Question: at what biaxial strain in the (001) plane does the band gap of BaTiO3 (cubic perovskite) reach 2.796 eV, within 0.010 eV? I answered this with G0W0@PBE calculations in VASP 6.6.1. Geometries come from an earlier relaxation with PBE. There are no runs outside -1.2, 0, +1.2 and +2.4 %, so intermediate settings cannot be checked.

First run, at 0 %: 3.021 eV. Too high. With a single point the direction is unknown, so a second run at +1.2 %: 2.927 eV. From a linear estimate the target lies at about +2.9 %, so next is +2.4 %, the closest available. It gives 2.799 eV. The target was 2.796 eV, and this result is within the tolerance, which ends the search.